Screening films that contain aluminium for a target ionisation energy

Which of 17 films that contain aluminium has an ionisation energy of 6.6 eV, within 0.1 eV? The ionisation energy is calculated with PBEsol in GPAW, one candidate at a time. Earlier calculations give the mean nearest-neighbour distance of each candidate, as listed in the table below.

```
candidate	crystal structure	film	mean nearest-neighbour distance (Å)
AlCoO3(11-20)	R-3	4.8 Å	1.8147
AlIn4As3P2(100)	C2	18.7 Å	2.5057
AlAs(10-10)	wurtzite	13.9 Å	2.4333
AlInSbAs(11-20)	R3m	8.6 Å	2.5670
Al2BAs3(11-20)	P3m1	7.6 Å	2.2428
AlIn4SbP4(100)	I-4	18.7 Å	2.4908
Al2In3SbAs4(010)	Cm	6.4 Å	2.5448
Al4SiO8(001)	C2/m	14.8 Å	1.7756
Al4GeO8(001)	C2/m	7.6 Å	1.7930
AlN(001)	rock salt	4.0 Å	2.0295
AlInSe3(11-20)	R3c	6.6 Å	2.4704
Al2BP3(100)	I-4m2	7.2 Å	2.1574
AlGa2Sb2As(11-20)	P3m1	8.5 Å	2.5479
Al4GaSb5(100)	Imm2	8.7 Å	2.6486
Li2AlCuAs2(11-20)	R3m	8.3 Å	2.4382
Al2PN(11-20)	R3m	5.2 Å	1.9742
Al2InAsP2(11-20)	P3m1	4.0 Å	2.3587
```

For films that contain aluminium, earlier results show that mean nearest-neighbour distance and ionisation energy mostly move in opposite directions: a larger mean nearest-neighbour distance usually means a lower ionisation energy. The choice follows from this.

For the first candidate, Al4GaSb5(100), the calculation gives 4.8 eV. Too low. A smaller mean nearest-neighbour distance should help, so the next candidate is Al2PN(11-20), with a mean nearest-neighbour distance of 1.9742 Å. It gives 5.2 eV. The value falls short of the target, which points to a crystal with a smaller mean nearest-neighbour distance. Al4SiO8(001) has 1.7756 Å, and its calculation gives 6.6 eV. No further crystals need to be checked, since this one is within the tolerance of the target.